I search 8 crystals of space group P-3m1 for a minimum direct gap of 2.2 eV ± 0.3 eV, calculating one candidate after another with GLLB-SC in GPAW 26.7.0. All calculations start from structures relaxed with PBEsol. Known values of the mean atomic mass for the candidates:

| candidate | mean atomic mass (u) |
|---|---|
| YF3 | 36 |
| SnPb2Te2Se | 145 |
| SrZn2P2 | 56 |
| BaSr2Ti3O9 | 40 |
| SiGe | 50 |
| Pb3Te2Se | 159 |
| NaLi2H3 | 7 |
| BaMg2Sb2 | 86 |

Earlier results for crystals of space group P-3m1 show that those with a higher mean atomic mass mostly have a smaller minimum direct gap. I use this to guide the choice.

The first candidate is NaLi2H3, and its minimum direct gap comes out as 7.7 eV.

Too high. I pick BaMg2Sb2, with a higher mean atomic mass of 86 u, and get 2.6 eV.

That is too high, so I turn to a crystal with a higher mean atomic mass: SnPb2Te2Se, at 145 u. It gives 0.6 eV.

Outcome: no match. By my results and the rule guiding the search, the wanted mean atomic mass lies between 86 u and 145 u. None of the candidates I have not yet tried falls inside those bounds. The closest was BaMg2Sb2, at 2.6 eV.